Suppose we need the volume per atom of FeNi (CsCl type) to be 11.776 Å³, within 0.020 Å³. We find the pressure that achieves this by calculating with LAK in VASP at one setting after another. Keep in mind that the search is limited to the settings 0, 2.5, 5 and 7.5 GPa, because runs can only be carried out at these.

At 0 GPa, the starting point, the calculation yields 12.117 Å³. The result so far is too high. Since pressure lowers the volume per atom, the next setting should lie on the side that corrects this, so we ran 2.5 GPa, which gave 11.939 Å³.

A straight line through the last two runs reaches the target at about 4.8 GPa. The nearest available setting is 5 GPa, which gives 11.772 Å³. That is close enough to the target of 11.776 Å³, and no further runs were needed. In total the search took three runs.